### Finding the strain along [0001] under uniaxial stress at which Mg2Zn2CdO5 (R3m) reaches a set uniaxial stress

At which strain along [0001] under uniaxial stress does the uniaxial stress of Mg2Zn2CdO5 (R3m) reach −2.32 GPa, within 0.50 GPa? We answer this with PET-OMAD-S calculations in UPET. We can only run the calculations at -3, -1.5, +1.5 and +3 %.

The search opens with a run at +3 %, which gives 5.20 GPa. The value so far is too high. Since more stretching needs more tensile stress, we move to −1.5 %, which gives −2.40 GPa. This meets the target of −2.32 GPa within the tolerance. The search is complete. If exactly −2.32 GPa were needed, interpolation between the runs points to about −1.45 %.